Searching crystals of space group P-3m1 for a wanted minimum direct gap

I am looking for a crystal among 11 crystals of space group P-3m1 whose minimum direct gap is 1.832 eV, within 0.100 eV. Each candidate is calculated in turn with HSE06 in VASP. For each candidate, the table below lists the formation energy from earlier calculations.

```
candidate  formation energy (eV/atom)
MgPb2SeS2                     -0.8255
Mg4ZnSnO6                     -2.1701
CaCu2Se2                      -1.0420
Hf2CN4                        -1.2583
Sr2CaTe3                      -1.9070
Ba2MgO3                       -2.3763
SiSn                           0.1351
Ca2MgO3                       -2.8858
CaCu2S2                       -1.1066
SrMg2As2                      -1.1093
Mg4ZnHgO6                     -2.1043
```

The choice is guided by earlier results for crystals of space group P-3m1. In these, crystals with a higher formation energy mostly have a smaller minimum direct gap. The first candidate is MgPb2SeS2, and its minimum direct gap comes out as 1.338 eV. The value falls short, so I move to SrMg2As2, where the formation energy is lower (-1.1093 eV/atom). It gives 2.345 eV. A straight line through the last two results puts the target at a formation energy of about -0.9647 eV/atom. Of those left, CaCu2Se2 comes nearest (-1.0420 eV/atom). It gives 1.841 eV. That matches the target of 1.832 eV, and the search stops after three runs.